Finding the biaxial strain in the (0001) plane that gives Sn3SeS5 (P3m1) the wanted band gap

For Sn3SeS5 (P3m1), we search for the biaxial strain in the (0001) plane that gives a band gap of 0.78 eV within 0.01 eV, calculating each setting with PBE+D3(BJ) in GPAW. Keep in mind that calculations are available only at -2.25, -1.5, -0.75 and 0 %, so the answer has to be one of these settings.

Starting at -2.25 %, we find 0.56 eV.
A value that is too low at an extreme setting leaves only one direction open. Accordingly, -1.5 % was examined next, and it gave 0.64 eV.
Drawing a straight line through the last two results, we expect the target at about -0.19 %. The nearest setting we can use is 0 %, and it gives 0.78 eV.
The target is met within the tolerance, and the search is complete.